Goal: find, among 14 crystals of two elements, a crystal whose maximum zone-centre phonon frequency without LO shift is 819 cm⁻¹ give or take 30 cm⁻¹. Method: PET-MAD-S 1.6, code: UPET 0.3.1, one crystal per run.

Below is the mean atomic mass of each candidate, known before the search starts.

| candidate | mean atomic mass (u) |
|---|---|
| BP (zinc blende) | 20.89 |
| InP (zinc blende) | 72.90 |
| SnO2 (rutile) | 50.24 |
| NaF (rock salt) | 20.99 |
| Li3Hg (Fm-3m) | 55.35 |
| Ti7Ir (Pm-3) | 65.91 |
| Si3Ge (P2/m) | 39.22 |
| Cu2Ru (CdI2 type) | 76.05 |
| AlCu (WC type) | 45.26 |
| Ge3C (P-4m2) | 57.48 |
| AgSn3 (Cu3Au type) | 116.00 |
| Ag2Pt3 (C2/m) | 160.20 |
| Pb4P (I4/mmm) | 171.95 |
| Si7C5 (Cm) | 21.39 |

For crystals of two elements, earlier results show a maximum zone-centre phonon frequency without LO shift that is mostly lower where the mean atomic mass is higher. We let this guide which candidate to try.

The first candidate is Li3Hg. Its maximum zone-centre phonon frequency without LO shift comes out as 355 cm⁻¹. Since we fell short, we look for a lower mean atomic mass. BP, at 20.89 u, gives 803 cm⁻¹. This is close enough to the target of 819 cm⁻¹, and the search ends with this crystal after two runs.